The aim of this search is to find the pressure at which the lattice parameter a of MgMnSe2 (P-4m2) reaches 4.1685 Å, within 0.0030 Å. Each setting is checked by a calculation with SevenNet-l3i5 in SevenNet. Calculations are limited to a fixed set of settings, namely 0, 0.5, 1 and 1.5 GPa.

At 0 GPa, the starting point, the result is 4.1926 Å. It is known that pressure usually shortens the lattice parameters. With the value so far too high, the workflow continues on the side this indicates and calculates 1 GPa, which yields 4.1467 Å. A straight line through the last two runs reaches the target at about 0.53 GPa. The nearest available setting is 0.5 GPa, which gives 4.1697 Å. Since the result falls inside the tolerance, the search is complete after three runs.